Target formation energy within a set of crystals of four elements

Among 10 crystals of four elements, one is sought whose formation energy equals -3.009 eV/atom to within 0.100 eV/atom. Calculations with r2SCAN in VASP 6.6.1 are made for a single candidate at a time.

The candidates and their mean nearest-neighbour distance, as obtained in earlier calculations, are tabulated below.

\begin{tabular}{lrr}
\hline
candidate & structure & mean nearest-neighbour distance (Å) \\
\hline
ZrMo2CN2 & P3m1 & 2.17 \\
Si2GePbO8 & P3 & 1.66 \\
TaAl5CuMo & P4/mmm & 2.68 \\
InBSbP & R3m & 2.20 \\
BaTi2PbO6 & Pmm2 & 2.05 \\
NaMoSO & R3m & 2.28 \\
Ba2ZrTiO6 & Pmm2 & 2.15 \\
TiTa2Mo2C5 & I4/mmm & 2.15 \\
NaIn3P2Te2 & P-4m2 & 2.69 \\
In6As4PN & Pm & 2.47 \\
\hline
\end{tabular}

For crystals of four elements, previous results indicate that the formation energy is mostly higher where the mean nearest-neighbour distance is larger, and the search makes use of this.

The search starts with TaAl5CuMo, which gives -0.273 eV/atom. Since the result is above the target, BaTi2PbO6 is chosen next for its smaller mean nearest-neighbour distance of 2.05 Å. Its result is -2.998 eV/atom. This meets the target of -3.009 eV/atom to within tolerance, and the search among the crystals ends.